## Screening films that contain zinc for a crystal with a given ionisation energy

Which of 15 films that contain zinc has an ionisation energy of 5.9 eV, within 0.1 eV? We answer this by calculating candidates one by one with PBE in SIESTA.

For each candidate the band gap is already known from earlier calculations. These values are collected below.

| candidate | crystal structure | film | band gap (eV) |
|---|---|---|---|
| Zn2SeS(11-20) | P3m1 | 3.9 Å | 3.216 |
| MgZn3CdCuO6(10-10) | – | 10 Å, Cu at the surface | 0.326 |
| ZnSnSbAs(110) | – | 9 Å, As at the surface | 0.235 |
| Zn4CdTe5(100) | I-4m2 | 4.4 Å | 2.392 |
| ZnSiP2(11-20) | R3m | 7.6 Å | 0.607 |
| Mg3Zn2O5(110) | I4/mmm | 4.3 Å | 2.321 |
| CdZnS2(11-20) | R3m | 11.8 Å | 1.978 |
| MgZnCdO3(11-20) | P3m1 | 9.4 Å | 0.856 |
| ZnHg4Se5(11-20) | R3m | 6.5 Å | 1.147 |
| MgZn2O3(001) | Immm | 13.5 Å | 0.776 |
| ZnSe2(110) | Pa-3 | 4.5 Å | 1.061 |
| MgZnCd2Te4(010) | Cm | 6.9 Å | 1.886 |
| ZnCdO2(010) | Pmc2_1 | 12.1 Å | 0.601 |
| MgZn2CdS4(11-20) | P3m1 | 4.0 Å | 3.213 |
| MgZnSe2(11-20) | P3m1 | 6.2 Å | 2.741 |

In earlier results for films that contain zinc, the band gap and the ionisation energy mostly rise together, those with a larger band gap having a higher ionisation energy. We follow this trend in choosing.

We begin with Zn2SeS(11-20), which gives 6.3 eV. The value lies above the target, so the next candidate should have a smaller band gap. We choose Zn4CdTe5(100) (2.392 eV) and obtain 5.3 eV. The last two results, taken along a straight line, point to a band gap of about 2.886 eV. Among those left, MgZnSe2(11-20) with 2.741 eV is nearest, and it gives 5.9 eV. That settles the search: this crystal is the one that was looked for.